Determination of the biaxial strain in the (0001) plane at which WSe2 (P6_3/mmc) attains a specified band gap

The band gap of WSe2 (P6_3/mmc) is to be brought to 0.591 eV, within 0.010 eV, by adjusting the biaxial strain in the (0001) plane. Each run is a PBE+D3(BJ) calculation in VASP 6.6.1. Results can be obtained at 0, +1.5, +3 and +4.5 % and at no other setting.

The initial run is made at 0 % and gives 0.863 eV. At the extreme setting used first, the value was too high. This leaves only the settings on one side to be tried. The run at +1.5 % gives 0.851 eV. The last step went the right way but not far enough, so the next run is at +3 %, further on. It gives 0.810 eV. The change was in the right direction but too small, and +4.5 %, further along, is tried next, giving 0.585 eV. That result lies within the tolerance, and the search is complete. By interpolation between runs, the setting for exactly 0.591 eV is roughly +4.46 %.